Among 14 crystals that contain aluminium, one with a Young's modulus of 223.52 GPa within 10.00 GPa is sought. Candidates are calculated one after another using PET-MAD-S 1.6+D3(BJ) in UPET 0.3.1.

From earlier calculations, the candidates have the following values of formation energy.

\begin{tabular}{lr}
\hline
candidate & formation energy (eV/atom) \\
\hline
AlBPN (P3m1) & -0.88 \\
AlGa3TlAs5 (R3m) & -0.34 \\
Sc5AlIn2N8 (P2) & -1.59 \\
Al3GaPN3 (P6\_3mc) & -1.07 \\
Al6SbAsP4 (Pm) & -0.57 \\
Al3GaP2N2 (Cmc2\_1) & -0.85 \\
Li2Al2TeSe3 (C2) & -1.15 \\
Sc4AlN5 (I4/mmm) & -2.09 \\
Sc4AlGaIn2N8 (Cm) & -1.34 \\
AlGa2As3 (P3m1) & -0.49 \\
GaAlAs2 (P3m1) & -0.51 \\
AlGaIn2Sb4 (I-42m) & -0.20 \\
Al3Ga3Sb3As2P (P31m) & -0.35 \\
AlInS3 (R32) & -1.05 \\
\hline
\end{tabular}

In earlier work on crystals that contain aluminium, crystals with a higher formation energy were mostly found to have a lower Young's modulus. The search uses this tendency to select candidates. The initial calculation, for AlInS3, yields 106.93 GPa. A result below the target calls for a crystal with a lower formation energy. The next candidate, Sc5AlIn2N8 (-1.59 eV/atom), gives 349.16 GPa. Joining the two latest results by a straight line gives a formation energy of roughly -1.31 eV/atom for the target. Among those left, Sc4AlGaIn2N8 (-1.34 eV/atom) is nearest, and its result is 336.09 GPa. The value lies above the target. The search therefore moves to Al3GaPN3, with a higher formation energy of -1.07 eV/atom, and obtains 227.58 GPa. This crystal thus meets the target of 223.52 GPa within the tolerance and ends the search after four runs.